This search targets a lattice parameter a of 2.8250 Å (within 0.0020 Å) for WN (WC type), varying the pressure. All runs use PET-MAD-S 1.6 in UPET. Runs can be performed at 0, 4, 8 and 16 GPa, but not at any intermediate setting.

At 0 GPa, the first result is 2.8487 Å. The value we have is too high, and pressure usually shortens the lattice parameters. This places the next run at 4 GPa, which returns 2.8368 Å. By a linear estimate the target lies near 8.0 GPa. The nearest setting we can use is 8 GPa, which gives 2.8257 Å. That result meets the target of 2.8250 Å within the tolerance, and we stop after three runs.